The question now is which of 11 magnesium-doped crystals has a substitution energy of −1.2 eV, to within 0.2 eV. I calculate the substitution energy with rVV10 in the unnamed plane-wave code, one candidate at a time.

I start from the distance to the site's neighbours of the candidates, which is known from earlier calculations:

```
candidate   crystal structure                      defect  mean distance to neighbours (Å)
ScVBr6                  P-31m  Mg-doped, cell of 48 atoms                           2.6744
HfS2                CdI2 type  Mg-doped, cell of 27 atoms                           2.6059
Bi4Sb2Te8S               C2/m  Mg-doped, cell of 30 atoms                           2.9553
ScGeSbTe4                 R3m  Mg-doped, cell of 28 atoms                           3.0481
TaMnTe2Se2              P-6m2  Mg-doped, cell of 24 atoms                           2.8607
WS2                  P6_3/mmc  Mg-doped, cell of 24 atoms                           2.5093
TiSe2               CdI2 type  Mg-doped, cell of 27 atoms                           2.6900
NiSi2                fluorite  Mg-doped, cell of 48 atoms                           2.5760
GeSb4Te7                P-3m1  Mg-doped, cell of 48 atoms                           3.0423
MoSe2                P6_3/mmc  Mg-doped, cell of 24 atoms                           2.6427
SbAsSe3                  Pnma  Mg-doped, cell of 40 atoms                           2.7453
```

Earlier results tell me that, for magnesium-doped crystals, the substitution energy mostly goes down when the distance to the site's neighbours goes up. This guides which candidate I try next.

1. For Mg-doped HfS2, the first candidate, I find 3.4 eV.
2. Since the value lies above the target, I choose a crystal with a larger distance to the site's neighbours. This is Mg-doped ScGeSbTe4 (3.0481 Å), which gives −1.6 eV.
3. Drawing a straight line through the two latest points, I expect the target at a distance to the site's neighbours of about 3.0127 Å. I take Mg-doped GeSb4Te7, at 3.0423 Å, the nearest one left, and obtain −1.1 eV.

That meets the target −1.2 eV within the tolerance, so the search ends with this crystal.